One candidate at a time, PBEsol calculations in GPAW give the work function of 16 films with (101) faces, until one reaches 3.69 eV within 0.07 eV. Each candidate's mean nearest-neighbour distance, as obtained in earlier calculations, is given in the table.

```
candidate          crystal structure                     film  mean nearest-neighbour distance (Å)
Cu2GeSe4(101)                  I-42m                   14.3 Å                                2.327
Zr2Ni(101)                    I4/mcm                    4.0 Å                                2.491
LaCo2As2(101)                 I4/mmm                    7.5 Å                                2.404
W2B(101)                      I4/mcm                    7.2 Å                                2.282
CoPtSi4(101)                  P4/mmm                    6.4 Å                                2.308
SrCo2P2(101)                  I4/mmm                    3.5 Å                                2.315
PtGe4(101)                    P4/nbm                    7.6 Å                                2.516
BaFe2As2(101)                 I4/mmm                    3.7 Å                                2.518
Al3Ru2(101)                   I4/mmm                    9.0 Å                                2.506
LaMn2Ge2(101)                 I4/mmm                    3.8 Å                                2.530
Ba3Zn6Bi2As4(101)                  –  12 Å, Bi at the surface                                2.695
W3Si4Ge2(101)                      –   9 Å, Ge at the surface                                2.570
In(101)                       I4/mmm                    8.1 Å                                3.254
MnSn2(101)                    I4/mcm                    4.1 Å                                2.629
FeGe2(101)                    I4/mcm                    7.5 Å                                2.424
CuO(101)                    P4_2/mmc                    5.0 Å                                1.848
```

In films with (101) faces, earlier results link a larger mean nearest-neighbour distance mostly to a smaller work function. This trend guides which candidate comes next.

1. The search begins with W2B(101), at 4.40 eV.
2. The value is above the target. A candidate with a larger mean nearest-neighbour distance, MnSn2(101) at 2.629 Å, gives 4.32 eV.
3. To lower the result, Ba3Zn6Bi2As4(101) is chosen for its larger mean nearest-neighbour distance of 2.695 Å. It gives 3.71 eV.

The result is within tolerance, and the search ends with this crystal after three runs.